Here the target is a mean nearest-neighbour distance of 2.1300 Å for SrTiO3 (cubic perovskite), within 0.0010 Å, and the quantity we vary is the strain along [111] under uniaxial stress. Calculations are done with rigid-ion Morse in LAMMPS. Keep in mind that calculations are available only at -2.4, -1.2, 0, +1.2 and +2.4 %, so the answer has to be one of these settings.

Starting at 0 %, we find 2.1238 Å.

So far the result is too low. Recall that stretching a crystal usually moves its atoms apart. Following that, we try +2.4 % next and obtain 2.1293 Å. That is close enough to the target of 2.1300 Å, and the search ends after two runs.